### Finding the share of Cd replaced by Mg that gives Cd (hcp) a target lattice parameter a

At what share of Cd replaced by Mg does Cd (hcp) reach a lattice parameter a of 3.17 Å, to within 0.01 Å? Calculations with PET-OMAD-S in UPET 0.3.1 can settle this. You can't pick an arbitrary value here. Runs are possible only at 0, 66.7, 83.3 and 100 %.

At 83.3 % the result is 3.13 Å. This falls short of the target. To find out which way to move, the next run is at 100 %, and it comes out at 3.17 Å. The result is within the tolerance around the target, which ends the search after two runs.